This search covers 13 crystals of space group Pm-3m. The aim is a density of 3.66 g/cm³, with a tolerance of 0.50 g/cm³, and the density is computed with PBEsol in the unnamed plane-wave code for one candidate at a time. The mean atomic mass is already known for each candidate and is listed in the table below.

\begin{tabular}{lr}
\hline
candidate & mean atomic mass (u) \\
\hline
Fe & 55.8 \\
Ag & 107.9 \\
I & 126.9 \\
Hf3TiO8 & 59.3 \\
Ni3CuN & 50.7 \\
Se & 79.0 \\
CaB6 & 15.0 \\
P & 31.0 \\
Ir3BBr & 133.5 \\
Cs3AuS & 125.6 \\
VN & 32.5 \\
Lu & 175.0 \\
Pt & 195.1 \\
\hline
\end{tabular}

Earlier results for crystals of space group Pm-3m show that those with a higher mean atomic mass mostly have a higher density. We use this to guide the choice of candidates. We started with Ag, which gives 9.26 g/cm³. Since the value is too high, we picked VN, which has a lower mean atomic mass of 32.5 u. The result is 5.45 g/cm³. The result is above the target, which points to a crystal with a lower mean atomic mass. Next is CaB6 (15.0 u), giving 2.48 g/cm³. A straight line through the last two results puts the target at a mean atomic mass of about 22.0 u. Of the remaining candidates, P (31.0 u) comes nearest, and it gives 3.62 g/cm³. This crystal meets the target within the tolerance, so no further candidates were needed after four runs.